### Sc4Ga3BN8 (Pm): the pressure required for a given band gap

The question was at which pressure the band gap of Sc4Ga3BN8 (Pm) reaches 2.02 eV, within 0.01 eV. It was answered by calculations with PBE in CP2K. Calculations are restricted to the settings 0, 1.5, 3 and 6 GPa, and no others can be run.

The search was started at 0 GPa, where 1.90 eV was obtained.

Since the first run already used an extreme setting and its value came out too low, the search could only continue in one direction. The next run was made at 1.5 GPa, which gave 1.96 eV.

A straight line through the last two runs reaches the target at about 3.0 GPa. The nearest available setting, 3 GPa, was run next and gave 2.02 eV.

This agrees with the target of 2.02 eV within the tolerance. In total, three runs were made.